Which biaxial strain in the (001) plane gives LiAgSe (P4/nmm) a density of 6.22 g/cm³? A result within 0.01 g/cm³ counts as a hit. Runs are made with PBE+D3(BJ) in SIESTA 5.4.2. The runs are limited to -2, -1, 0, +1 and +2 %.

A first run at +1 % gives 6.10 g/cm³.
Our value is too low. It is known that stretching a crystal usually lowers its density. This points to -1 % as the next setting. With -1 %, the value is 6.22 g/cm³.
This value is close enough to the target. No further runs are needed.